The goal is an effective electron mass of 0.56 mₑ, within 0.07 mₑ. The candidates are 14 crystals that contain hafnium. We compute them one by one using PBEsol in VASP.

Earlier calculations already give the minimum direct gap for each candidate. The table shows them.

```
candidate   structure  minimum direct gap (eV)
ZrHfTiO6         P3m1                     2.02
HfO2             C2/m                     5.17
Mg2HfSnO6        I4/m                     2.19
Hf3SnO8          P3m1                     3.88
HfGe2SnO8        Cmmm                     1.77
HfWO5              C2                     2.46
BaHf2PbO6        Amm2                     3.88
HfGeO4           P2/c                     3.63
Sc2Hf2O7        Fd-3m                     2.14
HfSnPb2O6        P4/m                     2.30
Mg3HfSn2O9     P4/mmm                     1.13
HfGe3O8          C2/m                     1.97
HfSiGe2O8        Cmm2                     2.28
SrHfAl2O6      P4/mmm                     2.73
```

For crystals that contain hafnium, a larger minimum direct gap mostly goes with a larger effective electron mass. That is what earlier results show. So it guides which candidate we pick. First up is HfGe2SnO8, which gives 0.28 mₑ. We fell short. So we pick Mg2HfSnO6, which has a larger minimum direct gap of 2.19 eV. The result is 0.30 mₑ. The value is below the target. Next comes a crystal with a larger minimum direct gap: SrHfAl2O6, at 2.73 eV. Its result is 0.55 mₑ. That is close enough to the target. This crystal is the one, and it took three runs to find.